For C (diamond), we look for the strain along [111] under uniaxial stress that gives a mean nearest-neighbour distance of 1.5254 Å within 0.0020 Å. Each run is a calculation with r2SCAN in the unnamed code. Runs are available at -2.4, -1.2, 0, +1.2 and +2.4 % and at no other settings.

Starting at 0 %, the value comes out as 1.5416 Å. The value obtained so far is too high. Since stretching a crystal usually moves its atoms apart, the next run uses -2.4 %, which gives 1.5079 Å. A linear estimate from the last two runs places the target near -1.2 %. We therefore run at -1.2 %, the closest setting available, and obtain 1.5244 Å. With this value the target of 1.5254 Å is met within the tolerance, and the search is finished.